**Sheets that contain selenium: which one has the wanted interlayer binding energy**

We look for an interlayer binding energy of 0.3836 J/m², within 0.0060 J/m², among 14 sheets that contain selenium. One crystal is calculated at a time. The method is PBE+D3(BJ), and the program is VASP.

The following values of the layer spacing were calculated earlier. There is one per candidate.

| candidate | form | layer spacing (Å) |
|---|---|---|
| SnSeS | parallel, S over S | 5.92 |
| Bi2TeSe2 | parallel, Se over Se | 10.82 |
| Sb2TeSe2 | turned 180°, Se over Sb | 9.74 |
| Sc2Te2Se | turned 180°, Te over Se | 10.35 |
| TiSeS | turned 180°, S over Se | 6.32 |
| HfTeSe | turned 180°, Te over Hf | 6.52 |
| GaSbSe2S | turned 180°, Se over Sb | 9.19 |
| HfSe2 | turned 180°, Se over a deeper Se | 6.19 |
| SnTeSe | parallel, Te over Te | 6.18 |
| GaInSe2 | turned 180°, Se over In | 8.22 |
| MoSeS | parallel, S over Mo | 6.17 |
| PtSeS | parallel, Se over Pt | 5.47 |
| ZnSnSe2 | parallel, Se over Zn | 7.87 |
| BiAsTeSe2 | parallel, Te over Bi | 9.79 |

The choice of candidate relies on earlier results for sheets that contain selenium. In those results, the interlayer binding energy is mostly lower where the layer spacing is larger.

For Sb2TeSe2, the first candidate, the interlayer binding energy is 0.4117 J/m². The value is too high. The next crystal, Sc2Te2Se, has a larger layer spacing of 10.35 Å. The result is 0.2702 J/m². The linear estimate for the layer spacing is about 9.86 Å. Of the remaining crystals, BiAsTeSe2 is closest, at 9.79 Å. The value is 0.3852 J/m². BiAsTeSe2 meets the target with 0.3852 J/m².